There are 16 crystals that contain aluminium to choose from. We want one with a band gap of 4.163 eV, give or take 0.100 eV. We calculate one candidate at a time with PBEsol+D3(BJ) in PySCF. The crystal structures were relaxed with PBEsol before these calculations. The table below gives the known mean atomic mass of every candidate.

| candidate | mean atomic mass (u) |
|---|---|
| AlP (wurtzite) | 28.98 |
| Al3Ga2InN6 (P3m1) | 34.94 |
| Al2AsP (R3m) | 39.96 |
| Al2In3As2P3 (R3m) | 64.12 |
| Al3In2P5 (R3m) | 46.55 |
| AlGaIn2S6 (P-6m2) | 51.87 |
| LaAlO3 (cubic perovskite) | 42.78 |
| AlGa2Sb3 (P3m1) | 88.62 |
| AlGaIn2O6 (P-6m2) | 42.23 |
| AlGa2P3 (I-4m2) | 43.23 |
| AlGaIn2Se6 (P-6m2) | 80.02 |
| GaAlAs2 (P3m1) | 61.64 |
| AlN (wurtzite) | 20.49 |
| AlGa2P3 (P3m1) | 43.23 |
| GaAlN2 (P3m1) | 31.18 |
| AlInAsP (Pmm2) | 61.92 |

For crystals that contain aluminium, earlier results show that the mean atomic mass and the band gap mostly move in opposite ways. So a higher mean atomic mass points to a smaller band gap. I chose candidates with this in mind. For GaAlN2, the first candidate, we get 2.800 eV. The value is too low, so the next crystal needs a lower mean atomic mass. We try AlN (20.49 u) and get 4.189 eV. This is within the tolerance. So this crystal is the one, found after two runs.